At which biaxial strain in the (0001) plane does the minimum direct gap of AlGaIn2O6 (R3) reach 1.953 eV, to within 0.020 eV? Calculations with WC in SIESTA 5.4.2 answer the question. The atomic positions and cell shapes were taken from PBE relaxations done beforehand. The available runs cover -1.6, -0.8, 0, +0.8 and +1.6 % and nothing in between.

A first run at +0.8 % returns 1.856 eV. The value is below the target. One point gives no direction, so we try 0 % next and get 1.954 eV. The value meets the target of 1.953 eV within the tolerance. The search is complete after two runs. To hit 1.953 eV exactly, interpolation between the runs suggests a setting of about +0.008 %.